We determine the share of Zn replaced by Cd at which the lattice parameter c of ZnS (P6_3mc) reaches 12.4967 Å within 0.0500 Å, using Stillinger-Weber calculations in LAMMPS. We considered exclusively the values 0, 37.5, 62.5, 87.5 and 100 %.

We start at 62.5 % and obtain 13.0691 Å. The value exceeds the target. Since a single run gives no direction, we try 0 % next, obtaining 12.4821 Å.

Agreement with the target of 12.4967 Å is within the tolerance, which concludes the search after two runs. An interpolation between the runs places the exact value of 12.4967 Å near 1.6 %.